We want the share of Mg replaced by Ba at which MgO (rock salt) has a volume per atom of 9.6 Å³, within 0.6 Å³. To find it, runs are made with r2SCAN in VASP. A run may be requested at 0, 25, 50, 75 and 100 %, but not at any other setting.

We begin at 100 %, which gives 21.3 Å³. With the first setting already at the limit of the range and its result too high, every remaining candidate lies on one side. Next in line is 75 %, with a result of 19.2 Å³. The last step went the right way but not far enough, so the next run is at 25 %, further on. It gives 13.5 Å³. The last step helped but did not reach the target. The next run, further along at 0 %, gives 9.2 Å³. This is within the tolerance of the target, and the search is complete. An interpolation between the runs puts the point of exactly 9.6 Å³ at roughly 2.3 %.